Question: which biaxial strain in the (001) plane gives SiGe (zinc blende) a density of 3.93 g/cm³, to within 0.01 g/cm³? Runs with UPET at the PET-OMat-S level settle it. The possible settings are -2.4, -1.6, -0.8 and 0 %, and no others.

At 0 %, the starting value is 3.81 g/cm³.

-1.6 % is run next, because the value is too low and stretching a crystal usually lowers its density. It gives 3.89 g/cm³.

From a straight line through the last two runs, the estimate is -2.40 %. The run at -2.4 %, nearest to it, gives 3.93 g/cm³.

The result is within tolerance, which ends the search after three runs.